## Finding the shear strain between [0001] and [11-20] that gives TiMo2N3 (P-3m1) its desired mean nearest-neighbour distance

The aim here is to find the shear strain between [0001] and [11-20] at which TiMo2N3 (P-3m1) attains a mean nearest-neighbour distance of 2.10 Å, to within 0.01 Å. The answer comes from calculations with PET-OMat-S, run in UPET 0.3.1. Calculations are available only at the following settings: 0, +2.25, +4.5 and +6.75 %.

At +4.5 %, the starting point, the calculation returns 2.12 Å. The value exceeds the target. Since one point alone gives no direction, a further run follows at 0 %, yielding 2.16 Å. On a linear estimate from the last two runs, the target lies near +6.8 %. The nearest setting on offer is +6.75 %, with a result of 2.10 Å. The value is acceptably close to 2.10 Å, and no further runs are required.